**Biaxial strain in the (10-10) plane as a control on the volume per atom of GaCuO2 (R-3m)**

This search targets a volume per atom of 11.082 Å³, within 0.010 Å³, for GaCuO2 (R-3m). The variable is the biaxial strain in the (10-10) plane, and HSE06 calculations in the unnamed plane-wave code supply each value. Only the settings -0.5, 0, +0.5 and +1 % enter the calculations, so the answer must come from among them.

The search starts at -0.5 %, where the result is 10.914 Å³. The current result is too low, and stretching a crystal usually gives it more volume. The next run therefore uses +0.5 % and yields 11.052 Å³. The direction is right, but the step falls short. At +1 %, further along, we obtain 11.122 Å³. The neighbouring settings +0.5 % and +1 % give results on either side of 11.082 Å³, but neither falls within the tolerance. The closer of the two is +0.5 %, with 11.052 Å³. A straight line between the two results reaches the target at about +0.71 %.